## The biaxial strain in the (100) plane at which Ni3Ru7 (Amm2) reaches a given in-plane stress

The runs below search for the biaxial strain in the (100) plane that gives Ni3Ru7 (Amm2) an in-plane stress of -11.013 GPa, allowing 1.000 GPa either way. They were done with r2SCAN in VASP. Within this data set, results can only be looked up at -1.6, -0.8, +0.8 and +1.6 %.

Starting at -0.8 %, the calculation gives -5.081 GPa. The value so far is too high. Since more stretching needs more tensile stress, the next run uses -1.6 %, which gives -10.671 GPa. Since this falls within the tolerance, the search is complete.